Which of 12 crystals of space group Fmm2 has a formation energy of -1.725 eV/atom, within 0.040 eV/atom? We calculate the formation energy with SevenNet-0 in SevenNet 0.13.0, one candidate at a time.

The volume per atom of each candidate is known from earlier calculations and is listed below.

```json
[
  {"candidate": "W3Si4Ge2", "volume per atom (Å³)": 14.2},
  {"candidate": "Cd3Br3ClF2", "volume per atom (Å³)": 30.6},
  {"candidate": "Mg6BiSbAs2", "volume per atom (Å³)": 27.2},
  {"candidate": "MgCu2SiSe2S2", "volume per atom (Å³)": 20.6},
  {"candidate": "CrW3C2N2", "volume per atom (Å³)": 10.1},
  {"candidate": "FeCoNi2B2", "volume per atom (Å³)": 8.8},
  {"candidate": "K2Au2I3Br3", "volume per atom (Å³)": 38.4},
  {"candidate": "K2Au2I3Cl3", "volume per atom (Å³)": 37.1},
  {"candidate": "MgAg2GeSe2S2", "volume per atom (Å³)": 24.9},
  {"candidate": "Cs2HgPdI3Cl3", "volume per atom (Å³)": 39.4},
  {"candidate": "Rb2HfI3Cl3", "volume per atom (Å³)": 39.9},
  {"candidate": "K2Au2I3F3", "volume per atom (Å³)": 34.8}
]
```

For crystals of space group Fmm2, a larger volume per atom has mostly gone together with a lower formation energy in earlier results, and this helps us decide which candidate to try.

For Mg6BiSbAs2, the first candidate, the calculated formation energy is -0.411 eV/atom.

That is too high. Moving to a larger volume per atom, we take Rb2HfI3Cl3, whose volume per atom is 39.9 Å³. Its result is -1.724 eV/atom.

This result meets the tolerance, so this crystal is the one we wanted.